Calculations with PBE+D3(BJ) (GPAW) were used to establish which biaxial strain in the (0001) plane brings the band gap of MoSe2 (P6_3/mmc) to 0.77 eV, with a tolerance of 0.01 eV. Runs are restricted to -3, -1.5, 0, +1.5 and +3 %.

Starting at 0 %, the calculation yields 0.72 eV. Because the value is too low and one point alone gives no direction, the next run is placed at -1.5 %. It yields 0.76 eV. This lies within the tolerance, so the search ends here.